## Finding the share of S replaced by Se that gives As2S3 (single layer) a target band gap

Calculations with HSE06 in VASP 6.6.1 are used to find out at which share of S replaced by Se the band gap of As2S3 (single layer) equals 3.253 eV, to within 0.030 eV. Before these calculations, the structures had been relaxed with a different method, PBE. Only the settings 0, 33.3, 50, 83.3 and 100 % can be computed.

A first run is made at 50 %. It gives 2.873 eV. That is lower than needed. To find out which way to go, a second run is made at 0 %, with the result 3.258 eV. This result is within the tolerance, so the search ends here.